# The strain along [11-20] under uniaxial stress at which TaB2 (P6/mmm) reaches a desired minimum optical phonon frequency

To find where the minimum optical phonon frequency of TaB2 (P6/mmm) comes to 386.6 cm⁻¹, within 3.0 cm⁻¹, we vary the strain along [11-20] under uniaxial stress and calculate each setting with r2SCAN in VASP. Only the settings 0, +1.2, +2.4 and +3.6 % are available for calculation.

The first run, at 0 %, gives 405.5 cm⁻¹. The search starts at an extreme setting, and the value there is too high. That leaves only one direction to go. Setting +2.4 % comes next and yields 369.9 cm⁻¹.

A straight line through the last two runs reaches the target at about +1.3 %. The nearest available setting is +1.2 %, and it gives 387.8 cm⁻¹. This one is within the tolerance, and the search finishes.